Ir (hcp): finding the thickness of a film with (10-10) faces that gives the wanted mean nearest-neighbour distance

At what thickness of a film with (10-10) faces does the mean nearest-neighbour distance of Ir (hcp) reach 2.6491 Å, within 0.0020 Å? We answer this with PBEsol calculations in Quantum ESPRESSO. The calculations can be done at 7.1, 9.4, 11.8 and 14.1 Å. No other settings are available.

The first run, at 14.1 Å, gives 2.6644 Å. The first run sat at one end of the settings, and the value was too high. There is nowhere to go but the other way. So the next run uses 9.4 Å, which gives 2.6503 Å. This is close enough to the target of 2.6491 Å, and we stop after two runs.